Which of 13 crystals that contain strontium has a band gap of 1.4 eV, within 0.2 eV? We calculated the band gap one candidate at a time with PBEsol in GPAW.

Earlier calculations give the formation energy of each candidate, listed below.

<table>
<tr><th>candidate</th><th>structure</th><th>formation energy (eV/atom)</th></tr>
<tr><td>Sr4ZrHf2SnO12</td><td>P2/m</td><td>−3.14</td></tr>
<tr><td>Sr3Zn6Sb3As2P</td><td>P31m</td><td>−0.54</td></tr>
<tr><td>Sr2NbRuO6</td><td>C2/m</td><td>−2.53</td></tr>
<tr><td>SrTiNi2P2</td><td>R3m</td><td>−0.78</td></tr>
<tr><td>BaSrP2O6</td><td>Cm</td><td>−2.40</td></tr>
<tr><td>SrSn2PbO6</td><td>Fm-3m</td><td>−1.86</td></tr>
<tr><td>SrLa2Sn3O9</td><td>P-3m1</td><td>−2.19</td></tr>
<tr><td>Sr2HfSnO6</td><td>I4/m</td><td>−2.88</td></tr>
<tr><td>SrPbF4</td><td>R-3m</td><td>−3.13</td></tr>
<tr><td>SrCrO4</td><td>P2_1/c</td><td>−2.42</td></tr>
<tr><td>Ba2SrTi3O9</td><td>Cm</td><td>−3.20</td></tr>
<tr><td>BaSrZr2O6</td><td>R3m</td><td>−3.36</td></tr>
<tr><td>BaSrP4O12</td><td>P2/m</td><td>−2.39</td></tr>
</table>

Since crystals that contain strontium with a higher formation energy have mostly shown a smaller band gap in earlier results, the candidates are chosen with this in mind. A first calculation for Ba2SrTi3O9 yields a band gap of 2.1 eV. Since the result is too high, we chose Sr2HfSnO6, whose formation energy is higher at −2.88 eV/atom, and obtained 4.2 eV. With Sr2HfSnO6 the value moved the wrong way, so the formation energy is not the only factor at work, and we carried on with the remaining candidates. Since the result is too high, we chose SrSn2PbO6, whose formation energy is higher at −1.86 eV/atom, and obtained 1.4 eV. This lies within the tolerance around the target of 1.4 eV, so this crystal is the one sought, found after three runs.